The density of Li2TaVO6 (R3) as a function of strain along [0001] under uniaxial stress

The aim was to find the strain along [0001] under uniaxial stress at which the density of Li2TaVO6 (R3) came to 5.44 g/cm³, within 0.01 g/cm³. The runs used PBE in VASP 6.6.1. Only a fixed set of settings was available for the simulations: 0, +1, +2 and +3 %.

The search began at 0 %, which gave 5.51 g/cm³.

The value so far was too high. Since stretching a crystal usually lowers its density, the next run used +2 %, which gave 5.44 g/cm³.

With that, the target of 5.44 g/cm³ was met, and the search stopped.